The target is a change in volume per atom of −1.65 % for MoC (WC type), with a tolerance of 0.10 %. The pressure is varied, and each setting is calculated with PBE in VASP. Only the values 3, 6, 9 and 12 GPa can be sampled in the calculations.

The search begins at 9 GPa, which gives −2.44 %. The value is too low. A second run, at 3 GPa, is needed to see which way to go. It gives −0.85 %. A straight line through the last two runs reaches the target at about 6.0 GPa. The nearest available setting is 6 GPa, which gives −1.66 %. This meets the target of −1.65 % within the tolerance. The search ends.